Target Fermi velocity: a search over crystals with the fluorite structure

Among 13 crystals with the fluorite structure, which reaches a Fermi velocity of 7.482 ×10⁵ m/s to within 0.300 ×10⁵ m/s? Calculations with VASP 6.6.1 at the LDA level, one crystal at a time, decide it.

Each candidate's mean nearest-neighbour distance, from earlier calculations:

| candidate | mean nearest-neighbour distance (Å) |
|---|---|
| IrSn2 | 2.7340 |
| VO2 | 2.0159 |
| AuSn2 | 2.8695 |
| LuH2 | 2.1305 |
| HfSi2 | 2.6619 |
| TiH2 | 1.8815 |
| CoMo2 | 2.4393 |
| RuSi2 | 2.4283 |
| NiSi2 | 2.3213 |
| CoCu2 | 2.3150 |
| YH2 | 2.2147 |
| PdSn2 | 2.7692 |
| IrMo2 | 2.5721 |

For crystals with the fluorite structure, earlier results mostly pair a larger mean nearest-neighbour distance with a higher Fermi velocity, and this guides the search.

For RuSi2, the first candidate, the result is 5.741 ×10⁵ m/s.

Too low. Next is IrMo2, with the larger mean nearest-neighbour distance of 2.5721 Å, giving 3.825 ×10⁵ m/s.

With IrMo2, the value went the wrong way, which shows that the mean nearest-neighbour distance is not the only factor. We go on. Since the value is too low, we pick AuSn2 with its larger mean nearest-neighbour distance (2.8695 Å) and obtain 9.598 ×10⁵ m/s.

A linear estimate from the last two results points to a mean nearest-neighbour distance near 2.7605 Å, so we take PdSn2 (2.7692 Å), the nearest remaining, and get 9.717 ×10⁵ m/s.

The result for PdSn2 went against the expected trend, so factors besides the mean nearest-neighbour distance matter. The search goes on. Since the value is too high, we pick HfSi2 with its smaller mean nearest-neighbour distance (2.6619 Å) and obtain 5.203 ×10⁵ m/s.

By a straight line through the last two results, the target lies at a mean nearest-neighbour distance of about 2.7161 Å. The closest remaining crystal, IrSn2 (2.7340 Å), gives 7.688 ×10⁵ m/s.

This lies close enough to the target of 7.482 ×10⁵ m/s, which makes this crystal the answer.